**Finding the biaxial strain in the (001) plane at which SnSe (rock salt) reaches a target volume per atom**

At which biaxial strain in the (001) plane does the volume per atom of SnSe (rock salt) come to 27.66 Å³, within 0.06 Å³? This is determined with rev-vdW-DF2 in Quantum ESPRESSO. Computations were restricted to -0.75, 0, +0.75 and +1.5 %.

At −0.75 %, the first run yields 26.94 Å³. Because stretching a crystal usually gives it more volume, a value that is too low calls for +0.75 %. This gives 27.70 Å³.

This is within tolerance of the target, and the search ends. Exactly 27.66 Å³ corresponds, by interpolation between runs, to about +0.671 %.